Using VASP 6.6.1 with PBE, we screen 9 crystals of space group I-43m one by one for a density of 4.547 g/cm³ within 0.300 g/cm³. The mean atomic mass, already known, is listed for each candidate:

| candidate | mean atomic mass (u) |
|---|---|
| Al4Cu | 34.29 |
| Pd4B | 87.30 |
| Ti4H3 | 27.78 |
| Si3Sn2 | 64.33 |
| Si4O | 25.67 |
| SiSe4 | 68.79 |
| Hf4C3 | 107.14 |
| Mo3Si4 | 57.17 |
| LaPd3P | 97.83 |

Guided by earlier results, in which crystals of space group I-43m with a higher mean atomic mass mostly show a higher density, the search proceeds accordingly. We start with LaPd3P, whose density comes out as 8.595 g/cm³. Since the value lies above the target, we turn to Si3Sn2, whose mean atomic mass is lower at 64.33 u. It gives 5.061 g/cm³. From a straight line through the last two points, the target lies at a mean atomic mass near 59.46 u. We calculate Mo3Si4 (57.17 u) and obtain 6.082 g/cm³. Mo3Si4 departs from the expected trend, moving away from the target. Factors beyond the mean atomic mass matter, and the search continues. To lower the result, the next candidate has a lower mean atomic mass: Ti4H3 at 27.78 u, yielding 4.268 g/cm³. The search stops here: this is the crystal sought.